Candidates from crystals of space group Pm that contain phosphorus with a required minimum direct gap

Which of 17 crystals of space group Pm that contain phosphorus has a minimum direct gap of 0.794 eV, within 0.060 eV? To find out, we calculate the minimum direct gap of one candidate after another with r2SCAN in VASP.

The table below gives the formation energy of the candidates, as obtained in earlier calculations.

```
candidate    formation energy (eV/atom)
GaInAsP                           -0.40
In4AsP3                           -0.37
Al3InPN3                          -0.93
Al3BAs2P2                         -0.43
AlGa2As2P                         -0.53
Ga8Sb2As3P3                       -0.37
Al3InAs2P2                        -0.60
Nb2VPO10                          -2.45
AlIn5As5P                         -0.42
B4PN3                             -0.64
Al4AsP3                           -0.71
Al3GaSb2AsP                       -0.39
Al3Ga2InP6                        -0.59
Al4PN3                            -1.20
Al4SbAs2P                         -0.51
Al2Ga4As3P3                       -0.55
In2AsP                            -0.38
```

The choice of candidates is guided by earlier results for crystals of space group Pm that contain phosphorus, in which a higher formation energy mostly came with a smaller minimum direct gap.

The search begins with Al3Ga2InP6. Its calculated minimum direct gap is 1.852 eV. This is too high, so a crystal with a higher formation energy is next: In4AsP3, whose formation energy is -0.37 eV/atom. It gives 0.805 eV. This crystal is the one sought, and the search ends with two runs in total.